Identifying, among crystals that contain scandium, a crystal of given maximum zone-centre phonon frequency without LO shift

Among 14 crystals that contain scandium, one with a maximum zone-centre phonon frequency without LO shift of 516 cm⁻¹ to within 10 cm⁻¹ is sought. Candidates are calculated one after another, using SevenNet-0 in SevenNet 0.13.0. The table below lists the mean nearest-neighbour distance of each candidate, taken from earlier calculations.

| candidate | structure | mean nearest-neighbour distance (Å) |
|---|---|---|
| ScAlCu2O4 | P-3m1 | 1.899 |
| NaSc2AgO4 | C2/m | 2.191 |
| ScVGe4 | F222 | 2.695 |
| ScZn2Al3O8 | R-3m | 1.955 |
| ScIrSi3 | I4mm | 2.463 |
| MgScGaO4 | R3m | 1.991 |
| ScAlGa2O6 | Cm | 1.888 |
| ScHF | half-Heusler | 2.235 |
| Sc2InN3 | I4/mmm | 2.260 |
| ScAlInN3 | P3m1 | 2.192 |
| ScB4N5 | R3m | 1.579 |
| YScAlInO6 | R3 | 2.022 |
| ScInO3 | R3c | 2.099 |
| Sc6AlN7 | C2/m | 2.197 |

Among crystals that contain scandium, a larger mean nearest-neighbour distance has in earlier results mostly gone with a lower maximum zone-centre phonon frequency without LO shift, and the choice is made accordingly.

Starting with MgScGaO4, the calculated maximum zone-centre phonon frequency without LO shift is 642 cm⁻¹. With the value too high, the next choice is NaSc2AgO4, whose mean nearest-neighbour distance of 2.191 Å is larger. The calculation gives 514 cm⁻¹. The result agrees with the target of 516 cm⁻¹ within the tolerance, and this crystal is therefore the one that was sought.